Among 10 films with (010) faces, I searched for one whose minimum direct gap is 0.60 eV to within 0.05 eV. Each candidate was calculated separately with PBEsol in VASP.

I start from the mean nearest-neighbour distance of the candidates, which earlier calculations have already determined. The values are listed below.

```json
[
  {"candidate": "NaSc2AgO4(010)", "crystal structure": "C2/m", "film": "4.8 Å", "mean nearest-neighbour distance (Å)": 2.0792},
  {"candidate": "BaSn2PbS4(010)", "crystal structure": "C2/m", "film": "4.2 Å", "mean nearest-neighbour distance (Å)": 2.6429},
  {"candidate": "Bi2Sb2Te3S3(010)", "crystal structure": "Cm", "film": "8.3 Å", "mean nearest-neighbour distance (Å)": 2.6215},
  {"candidate": "Al2Ga2SbAsP2(010)", "crystal structure": "Cm", "film": "4.0 Å", "mean nearest-neighbour distance (Å)": 2.3531},
  {"candidate": "BiSbTe2S(010)", "crystal structure": "Pm", "film": "14.7 Å", "mean nearest-neighbour distance (Å)": 2.7323},
  {"candidate": "MgCd2HgSe4(010)", "crystal structure": "Cm", "film": "6.4 Å", "mean nearest-neighbour distance (Å)": 2.5712},
  {"candidate": "HfGeO4(010)", "crystal structure": "P2_1/m", "film": "7.8 Å", "mean nearest-neighbour distance (Å)": 1.8115},
  {"candidate": "Al2InP3(010)", "crystal structure": "Imm2", "film": "5.9 Å", "mean nearest-neighbour distance (Å)": 2.3779},
  {"candidate": "Zn2CdHg3Te6(010)", "crystal structure": "Cm", "film": "6.7 Å", "mean nearest-neighbour distance (Å)": 2.6601},
  {"candidate": "Bi3SbTe3Se3(010)", "crystal structure": "Cm", "film": "4.2 Å", "mean nearest-neighbour distance (Å)": 2.6996}
]
```

I guide the choice by a trend seen in earlier results for films with (010) faces: those with a larger mean nearest-neighbour distance mostly have a smaller minimum direct gap.

I began with BaSn2PbS4(010), whose minimum direct gap I calculated as 1.98 eV. To bring the value down, I picked BiSbTe2S(010), with a larger mean nearest-neighbour distance (2.7323 Å), and got 0.57 eV. That matches the target of 0.60 eV within the tolerance, so this is the crystal I was after.